### Strain along [001] under uniaxial stress as a control parameter for the density of ZrHfO4 (Pc)

The question addressed here is the strain along [001] under uniaxial stress needed for the density of ZrHfO4 (Pc) to reach 8.37 g/cm³ within 0.01 g/cm³. It is answered by PBEsol calculations run in Quantum ESPRESSO 7.5. Calculations are available only at -2.4, -1.6, -0.8 and 0 %.

At 0 %, the starting point, the value is 8.31 g/cm³. It is known that stretching a crystal usually lowers its density. Given a result that is too low, the search continued with -1.6 %, which gave 8.37 g/cm³. This satisfies the tolerance around the target 8.37 g/cm³, and the search concludes after two runs.